**Finding the thickness of a film with (11-20) faces that gives ZnTe (wurtzite) the wanted band gap**

This entry searches for the thickness of a film with (11-20) faces at which the band gap of ZnTe (wurtzite) is 2.69 eV, allowing 0.04 eV. PBEsol calculations in VASP 6.6.1 supply the values. The structures used here come from earlier relaxations with PBE. The calculations can be set up at 4.4, 6.5, 8.7 and 10.9 Å, and at no other settings.

Starting at 8.7 Å, the calculation gives 1.97 eV. Too low so far. Since a single run gives no direction, a second one follows at 10.9 Å, with 1.79 eV.

The last step went the wrong way, so the next run is at 6.5 Å, on the other side. It gives 2.01 eV. The last step went the right way but not far enough, so the next run is at 4.4 Å. It gives 2.69 eV. This meets the target of 2.69 eV within the tolerance, which ends the search.